## Screening crystals of space group P3m1 that contain phosphorus for a specified effective hole mass

Target: an effective hole mass of 0.09 mₑ ± 0.02 mₑ. Candidates: 8 crystals of space group P3m1 that contain phosphorus. Method: r2SCAN+rVV10, the unnamed code, one candidate per run. Earlier calculations give the following values of minimum direct gap for the candidates.

```
candidate   minimum direct gap (eV)
In2AsP                          0.5
Ga2AsP                          1.5
Al2In4As5P                      0.9
YGaP2                           1.4
SnPBr                           1.4
Al2AsP                          2.6
Al3B5P2N6                       0.4
Al3As2P                         2.8
```

The choice is guided by earlier results for crystals of space group P3m1 that contain phosphorus: in most of them, a larger minimum direct gap is accompanied by a larger effective hole mass. Candidate 1: Al2In4As5P. Result: 0.18 mₑ. Above target. Next: In2AsP, smaller minimum direct gap (0.5 eV). Result: 0.10 mₑ. This crystal meets the target of 0.09 mₑ, which concludes the search after two runs.